The question is at which thickness of a film with (10-10) faces the band gap of CdS (wurtzite) reaches 1.6 eV, within 0.1 eV. I answered it with PBEsol calculations in Quantum ESPRESSO. My runs are limited to 3.6, 7.2, 10.7 and 14.3 Å, with nothing in between.

My first run was at 10.7 Å, which gives 1.4 eV. This is below the target, but one run isn't enough to know where to go, so the second run was at 7.2 Å, giving 1.6 eV. That is within the tolerance, so I stopped there.